The question is which of 12 crystals of space group Cm reaches a density of 4.94 g/cm³ to within 0.09 g/cm³. Candidates are calculated one after another with LDA in CP2K.

Below is the known mean atomic mass of every candidate.

```
candidate      mean atomic mass (u)
MgZnCd2Te4                      103
Sn3Pb3SeS5                      101
Ga3AlAs4                         67
Co3Ni3Sn4Te3S                    89
SiGeSn                           73
Y2ScInN4                         49
AlGaInSb3                        96
MgZn3O4                          36
Zr2Se3S                          75
Al5InAs2N4                       38
Ga2Sb2Te3Se3                    100
GaIn4BP6                         60
```

Among crystals of space group Cm, earlier calculations indicate that a higher mean atomic mass usually goes with a higher density, and the search is guided accordingly.

Candidate 1: Zr2Se3S. Result: 5.40 g/cm³. Since the value lies above the target, Ga3AlAs4 is chosen for its lower mean atomic mass of 67 u. Its result is 5.00 g/cm³. That identifies the crystal in question, and the search stops here.